## Screening crystals of space group Pm that contain silicon for their mean nearest-neighbour distance

Among 11 crystals of space group Pm that contain silicon, which one has a mean nearest-neighbour distance of 2.5324 Å to within 0.0300 Å? We calculate the mean nearest-neighbour distance with r2SCAN in the unnamed code, taking one candidate at a time. As a guide, the following table lists the known mean atomic mass of each candidate.

```
candidate     mean atomic mass (u)
CoPdSiGe                     66.52
HfSi7C8                      29.45
Si3GeSn2N8                   36.17
IrRu7Si6Ge2                  75.84
HfTiMo2Si8                   53.58
PdPt7Si7Ge                  108.83
ZrNbW2Si4                    83.02
Sr2AlGaSi2H2                 41.27
ZrHfTi2Si3Ge                 65.29
Mg2SiSnN4                    31.43
Ti4Ni3IrSi4                  56.01
```

For crystals of space group Pm that contain silicon, earlier results indicate that the mean nearest-neighbour distance is mostly larger where the mean atomic mass is higher. The choice of candidates follows this trend.

Starting with HfSi7C8, we obtain a mean nearest-neighbour distance of 1.8945 Å. Since the value is too low, we choose ZrNbW2Si4, which has a higher mean atomic mass of 83.02 u. The calculation yields 2.5450 Å. The result agrees with the target within the tolerance, so the search ends with this crystal.